Looking through crystals that contain gallium for a crystal of the right maximum zone-centre phonon frequency without LO shift

We want to find, among 12 crystals that contain gallium, one with a maximum zone-centre phonon frequency without LO shift of 304 cm⁻¹ (within 20 cm⁻¹). Each candidate is calculated in turn using PET-OMAD-S in UPET.

The table below lists the bulk modulus of each candidate, as known from earlier calculations.

| candidate | bulk modulus (GPa) |
|---|---|
| Ga3In3Sb5As (Cm) | 47 |
| GaP (P4_2/mnm) | 74 |
| La2ScGa9 (P-3m1) | 68 |
| Al3Ga2BP6 (P3m1) | 87 |
| GaAl3N4 (P-4m2) | 191 |
| Sc4GaN5 (R-3m) | 193 |
| AlGa3PN3 (P3m1) | 143 |
| AlGa2InP4 (P-42m) | 76 |
| Li2Ga2InAs (P3m1) | 47 |
| GaIn2Te3 (P-3m1) | 47 |
| BaGaCuP2 (I-4m2) | 61 |
| Ga2Pt (antifluorite) | 124 |

Earlier results show that, for crystals that contain gallium, those with a higher bulk modulus mostly have a higher maximum zone-centre phonon frequency without LO shift. The choice of candidates follows this. I started with Li2Ga2InAs, whose maximum zone-centre phonon frequency without LO shift comes out as 241 cm⁻¹. Since the result is too low, I moved to a crystal with a higher bulk modulus, namely BaGaCuP2 (61 GPa), which gives 299 cm⁻¹. With this result the crystal counts as a match for 304 cm⁻¹, and no further candidates need to be checked.